Finding the pressure that gives LiNbS2 (P6_3/mmc) a chosen band gap

For LiNbS2 (P6_3/mmc), the aim is a band gap of 1.027 eV, within 0.004 eV. The pressure is varied, and each setting is calculated with TASK in GPAW 26.7.0. The atomic positions and cell shapes had been optimised with PBEsol in advance. The accessible settings are limited to 0, 3, 6 and 12 GPa.

At 0 GPa, the first calculation gives 1.046 eV. The opening run, at an outermost setting, returned a value above the target. All remaining candidates lie on one side of it. The search continues with 3 GPa, which gives 1.028 eV. The target of 1.027 eV is thus met within the tolerance. The search ends after two runs.